# Which of the crystals of space group F-43m that contain oxygen has the formation energy we want

Which of these 11 crystals of space group F-43m that contain oxygen has a formation energy of -0.5488 eV/atom, within 0.0400 eV/atom? We find out by calculating formation energy for one candidate after another with r2SCAN in VASP 6.6.1. Earlier calculations give us the mean nearest-neighbour distance for each candidate, listed here:

| candidate | mean nearest-neighbour distance (Å) |
|---|---|
| ZnGa4CdO8 | 2.005 |
| ZnCr4CoO8 | 1.979 |
| NaClO4 | 1.711 |
| KSrNbWO6 | 2.145 |
| SrZrVPbO6 | 2.121 |
| BaNaHfBiO6 | 2.233 |
| Zn4SiSnO8 | 1.880 |
| SrNiWPbO6 | 2.110 |
| BaNaZrBiO6 | 2.253 |
| BaNaTiBiO6 | 2.157 |
| SrLaTiFeO6 | 2.109 |

In crystals of space group F-43m that contain oxygen, the trend from earlier results is that the formation energy is mostly lower where the mean nearest-neighbour distance is larger. We'll let that guide the choice.

We start with Zn4SiSnO8, and its formation energy comes out at -1.8925 eV/atom. Since the result is below the target, we pick NaClO4 with its smaller mean nearest-neighbour distance of 1.711 Å. That gives -0.5209 eV/atom. This one meets the target of -0.5488 eV/atom within the tolerance, which makes it the crystal we were after.